We search 9 films with (010) faces for one with an electron affinity of 0.8 eV, within 0.1 eV. Each candidate is calculated separately with r2SCAN in GPAW 26.7.0.

We already have the band gap of every candidate from earlier calculations. The table shows them.

<table>
<tr><th>candidate</th><th>crystal structure</th><th>film</th><th>band gap (eV)</th></tr>
<tr><td>YScO3(010)</td><td>P2_1/m</td><td>7.5 Å</td><td>3.83</td></tr>
<tr><td>Cd4TeSeS2(010)</td><td>Cm</td><td>4.3 Å</td><td>2.64</td></tr>
<tr><td>Ge2SiN4(010)</td><td>P2_1/m</td><td>7.6 Å</td><td>1.33</td></tr>
<tr><td>Ag2S(010)</td><td>Cmcm</td><td>13.9 Å</td><td>1.67</td></tr>
<tr><td>RbK2Cl3(010)</td><td>Immm</td><td>12.7 Å</td><td>5.64</td></tr>
<tr><td>AlGa2As3(010)</td><td>Imm2</td><td>6.0 Å</td><td>0.60</td></tr>
<tr><td>TiGeO4(010)</td><td>Cmmm</td><td>6.4 Å</td><td>2.21</td></tr>
<tr><td>Pb4Te2SeS(010)</td><td>C2/m</td><td>4.4 Å</td><td>1.68</td></tr>
<tr><td>MgCdHgTe3(010)</td><td>Imm2</td><td>4.6 Å</td><td>2.00</td></tr>
</table>

For films with (010) faces, those with a larger band gap mostly have a smaller electron affinity. We use this to choose the next candidate.

We start with Cd4TeSeS2(010), which gives 3.5 eV. Too high. Next is RbK2Cl3(010), whose band gap is larger, at 5.64 eV. The result is 0.8 eV. That is the crystal we were after. The search ends.